Mean nearest-neighbour distance of GaIn3P4 (Pm) against share of In replaced by Al, aiming for a target value

For GaIn3P4 (Pm), at which share of In replaced by Al does the mean nearest-neighbour distance come to 2.3611 Å within 0.0040 Å? This is settled by PBEsol calculations in the unnamed plane-wave code. For reference, the available settings are 0, 33.3, 66.7 and 100 %, and no others.

We begin at 66.7 %, which gives 2.3790 Å. Too high so far. A second run at 0 % is needed to see which way to move. Result: 2.4516 Å. Moving that way took us away from the target. At 100 %, on the other side, the result is 2.3622 Å. That is near enough to 2.3611 Å. Search finished after three runs.